## Finding the pressure that gives AlSb (zinc blende) a chosen band gap

The aim here is a band gap of 1.449 eV for AlSb (zinc blende), to within 0.005 eV, by adjusting the pressure. Each trial is a calculation with r2SCAN in GPAW. It helps to keep in mind that the calculations cover just 0, 1.5, 3 and 4.5 GPa, and nothing beyond these settings.

A first calculation at 0 GPa yields 1.510 eV. The first run already used a setting at one end of the available range, and its result came out too high. That leaves only settings on one side to try, so the next run uses 1.5 GPa. It gives 1.482 eV. The last two points, joined by a straight line, suggest about 3.3 GPa. So the next run is at 3 GPa, the nearest setting, with a result of 1.447 eV. This is close enough to the target of 1.449 eV, so the search stops after three runs.